For Li8HfO6 (R-3), the aim is a mean nearest-neighbour distance of 1.8869 Å within 0.0030 Å, reached by varying the pressure. The runs use PET-MAD-S 1.6 in UPET. Calculations are available only at the settings 0, 3, 6, 9 and 12 GPa.

A first calculation at 0 GPa yields 1.9219 Å.

The value obtained so far is too high. Since pressure usually brings the atoms closer together, the next run uses 3 GPa, which gives 1.9035 Å.

By a linear estimate through the last two points, the target lies at about 5.7 GPa. The next run therefore uses 6 GPa and gives 1.8872 Å.

This is within the tolerance, and the search ends after three runs.